Searching crystals of three elements for a target density

We want to find, among 11 crystals of three elements, one with a density of 5.8 g/cm³ give or take 0.2 g/cm³. Each candidate is calculated in turn using VASP 6.6.1 with rSCAN. To guide the choice, here is the known mean atomic mass of each candidate.

| candidate | structure | mean atomic mass (u) |
|---|---|---|
| HfPdTe4 | P-3m1 | 133 |
| Li6Br3N | Fm-3m | 30 |
| CaPd2As2 | I4/mmm | 81 |
| SrSi2Ge2 | P-3m1 | 58 |
| Cd3SeS2 | P3m1 | 80 |
| TiTa3P4 | Pm-3m | 89 |
| Tl2CO3 | P6_3/mcm | 78 |
| Li2GaPd | F-43m | 48 |
| TiWO4 | I-4m2 | 49 |
| Ti3Si5C8 | P-4 | 24 |
| Zr2TiO6 | P-3m1 | 36 |

Earlier results for crystals of three elements show that those with a higher mean atomic mass mostly have a higher density. This guides which candidate to try next.

To begin, we calculate HfPdTe4 and obtain 7.4 g/cm³.

Above target. Going to a lower mean atomic mass, we calculate TiTa3P4 (89 u) and get 9.3 g/cm³.

For TiTa3P4, the value went the wrong way despite the rule of thumb. The mean atomic mass does not tell the whole story. We need to come down, so we try Zr2TiO6, whose mean atomic mass of 36 u is lower. The calculation gives 5.8 g/cm³.

This crystal meets the target within the tolerance. The search took three runs in total.